Target: a lattice parameter b of 4.834 Å for In2O3 (Pbcn), within 0.040 Å. Setting varied: share of In replaced by Al. Each run is calculated with SevenNet-0 in SevenNet. Runs are available only at the following settings: 0, 37.5, 62.5, 75 and 100 %.

Starting at 75 %, the run returns 4.990 Å. The value is above the target, and the direction is not yet known. A second run is made at 37.5 %, giving 5.240 Å.

Drawing a straight line through the last two results puts the target near 98 %. The next run uses 100 % and gives 4.845 Å. The result matches the target 4.834 Å within the tolerance, so no further runs are needed.